# SiC (P3m1): setting the transverse strain by strain along [1-100] under uniaxial stress

We want to know at what strain along [1-100] under uniaxial stress the transverse strain of SiC (P3m1) comes to 0.243 %, give or take 0.030 %. To find out, we run PBEsol in VASP 6.6.1. Calculations are limited to this set: -2, -1, +1 and +2 %.

Our starting point is −1 %, with a result of 0.146 %. We know that a crystal that is stretched in one direction usually shrinks across it. With the current value too low, that points towards −2 %, and the run there gives 0.301 %. Here the search runs out of settings. 0.243 % lies between what −2 % and −1 % give, but both results are outside the tolerance. The nearer one comes from −2 %, with 0.301 %. A straight line between the two results suggests about −1.6 % as the setting that would reach the target.